We have 12 crystals that contain molybdenum and want one with a mean nearest-neighbour distance of 2.66 Å, give or take 0.03 Å. The mean nearest-neighbour distance is obtained from PET-OMat-S calculations in UPET, for one candidate after another. The table below gives the known mean atomic mass of each candidate.

```
candidate          mean atomic mass (u)
Ni3MoSi2Ge2 (Pm)                     59
Re2MoO9 (Cmmm)                       51
Ba2TiMoO6 (Fm-3m)                    51
CoMoSi2 (P4/mmm)                     53
NbMo5N6 (P-3m1)                      55
MoSn2 (P6_222)                      111
ZrMoN2 (P-3m1)                       54
NbCoMo2O10 (P4mm)                    36
ZrMo2CN2 (P3m1)                      54
Cr4MoAs4C (P3m1)                     62
NbAl10Mo (R-3)                       38
Cr3Ga2Mo3 (R32)                      73
```

In earlier results for crystals that contain molybdenum, candidates with a higher mean atomic mass have mostly had a larger mean nearest-neighbour distance, which points the search in a useful direction.

1. The search begins with Cr4MoAs4C, which gives 2.35 Å.
2. The result lies below the target. We therefore move to Cr3Ga2Mo3, with a higher mean atomic mass of 73 u, and obtain 2.45 Å.
3. Since this falls short, we choose a candidate with a higher mean atomic mass, namely MoSn2 (111 u). Its result is 2.92 Å.

The search ends without a match. On the results so far and the rule guiding the search, the crystal sought should have a mean atomic mass between 73 u and 111 u, yet none of the untried candidates falls in that range. The closest result was that of Cr3Ga2Mo3, at 2.45 Å.